At which pressure does the lattice parameter a of AuSbS2 (P3m1) reach 4.49 Å, within 0.01 Å? PET-MAD-S 1.6 calculations in UPET 0.3.1 answer this. The accessible settings are limited to 0, 0.5, 1 and 2 GPa.

The search starts at 0 GPa, which gives 4.55 Å. The value so far is too high. Since pressure usually shortens the lattice parameters, the next run uses 1 GPa, which gives 4.52 Å. The linear estimate from the last two runs is about 2.00 GPa. The closest setting available is 2 GPa, which gives 4.49 Å. This matches the target within the tolerance. The search ends here, after three runs.